### Selecting a crystal by longitudinal speed of sound from crystals of three elements

Candidates come from a set of 12 crystals of three elements, and PET-MAD-S 1.6 calculations in UPET 0.3.1 give the longitudinal speed of sound of each in turn until one reaches 6.093 km/s, within 0.100 km/s.

For each candidate, earlier calculations supply the volume per atom, shown in the table that follows.

\begin{tabular}{lr}
\hline
candidate & volume per atom (Å³) \\
\hline
In4TeS3 (P2\_1) & 27.1 \\
Zr4Si7Ge (Cm) & 17.0 \\
Sc3GaN4 (Pmmm) & 10.9 \\
ZrHfH4 (R-3m) & 9.0 \\
AlMo6Ge (Pm-3) & 15.1 \\
Si3Ge4Sn3 (R3m) & 25.5 \\
Ga5In3C6 (Pm) & 14.5 \\
Zn2HgS3 (P3m1) & 21.6 \\
TiWO5 (Pmn2\_1) & 13.1 \\
Zr2Hf3N5 (C2/m) & 11.9 \\
ZnHg4S5 (R3m) & 24.7 \\
NaMgBi (P4/nmm) & 28.9 \\
\hline
\end{tabular}

Earlier results for crystals of three elements show that those with a larger volume per atom mostly have a lower longitudinal speed of sound. This guides the choice of the next candidate.

The search begins with ZnHg4S5. Its longitudinal speed of sound comes out at 3.355 km/s. Since the value is too low, the next choice is TiWO5, with a smaller volume per atom of 13.1 Å³. The calculation returns 6.097 km/s. That identifies the crystal in question, which ends the search after two runs.